**Minimum direct gap of AlCl3 (C2/m) as a function of number of layers**

Calculations in GPAW 26.7.0 with PBE0@PBE are used here. They should find the number of layers at which AlCl3 (C2/m) reaches a minimum direct gap of 7.62 eV, within 0.02 eV. Structure relaxation was done separately, with r2SCAN+D3(BJ). The choice of settings is fixed. Calculations can be done at 1, 2, 3 and 4 layers, and at no other values.

First try: 4 layers. This gives 7.57 eV. The first run used the setting at one end of the range. Its result was too low. Only settings on one side remain, so 3 layers comes next. It gives 7.61 eV. Close enough. The target of 7.62 eV is reached, and the search ends after two runs.